A change in volume per atom of 2.9 %, to within 0.1 %, is sought among 10 bismuth-doped crystals. One candidate at a time is calculated with PBEsol in the unnamed code.

Values of the distance to the site's neighbours are available for all candidates from earlier calculations. They are set out in the following table.

| candidate | crystal structure | defect | mean distance to neighbours (Å) |
|---|---|---|---|
| TaNbN2 | P-6m2 | Bi-doped, cell of 36 atoms | 2.4125 |
| Ti2TaNbRu4 | P4/mmm | Bi-doped, cell of 32 atoms | 2.7300 |
| Mg6GaSb | Pmm2 | Bi-doped, cell of 32 atoms | 3.1852 |
| IrSn2 | fluorite | Bi-doped, cell of 24 atoms | 2.8112 |
| W2B | I4/mcm | Bi-doped, cell of 24 atoms | 2.8477 |
| AlGa5As3P3 | Pm | Bi-doped, cell of 24 atoms | 2.6074 |
| TiSiO4 | C2 | Bi-doped, cell of 36 atoms | 2.1046 |
| SiO2 | I-42d | Bi-doped, cell of 48 atoms | 2.0994 |
| MgTe | R3m | Bi-doped, cell of 42 atoms | 2.8716 |
| ZrGeO4 | P4/nbm | Bi-doped, cell of 24 atoms | 2.1021 |

Earlier results for bismuth-doped crystals show that a larger distance to the site's neighbours mostly goes with a smaller change in volume per atom. This is used to guide the choice of candidates.

A first calculation is made for Bi-doped TaNbN2, giving 2.5 %. As the value lies below the target, Bi-doped TiSiO4 is selected, having a smaller distance to the site's neighbours of 2.1046 Å. It gives −3.3 %. With Bi-doped TiSiO4, the distance to the target increases, so the distance to the site's neighbours cannot be the only relevant quantity. The search is carried on. Since the result is too low, a smaller distance to the site's neighbours is required. The candidate Bi-doped SiO2 (2.0994 Å) gives 2.8 %. The target, 2.9 %, is met by this crystal, which is therefore the one sought.